Target Debye temperature in crystals that contain iron

Target: a Debye temperature of 437 K, within 7 K. Candidates: 13 crystals that contain iron. Method: EAM in LAMMPS, one candidate at a time.

Each candidate's mean atomic mass is already known. It is listed below.

| candidate | mean atomic mass (u) |
|---|---|
| Fe5Ni (Cmmm) | 56.3 |
| Fe3Pd (Cu3Au type) | 68.5 |
| FeCo2Pd3 (Pmm2) | 82.2 |
| ZrAlFe4 (Pmma) | 56.9 |
| AlFe2Co3 (P-3m1) | 52.6 |
| FePt2Mo (Pmmm) | 135.5 |
| FeMo7 (Im-3m) | 90.9 |
| Fe3Pd4Pt (Pmmm) | 98.5 |
| FeCo6Pt (P4/mmm) | 75.6 |
| Fe2Ni2PdPt3 (Pmm2) | 115.1 |
| FeCoNi2 (Pmmm) | 58.0 |
| FeCo2Ni4Au (Pmm2) | 75.7 |
| Fe2CoNi2 (Imm2) | 57.6 |

Among crystals that contain iron, a higher mean atomic mass mostly goes with a lower Debye temperature. Earlier results show this, and the search uses it.

The search begins with FeCo2Pd3, which gives 330 K.

The result is below the target. Next is AlFe2Co3, whose mean atomic mass is lower, at 52.6 u. It gives 437 K.

This crystal is the match. The search took two runs.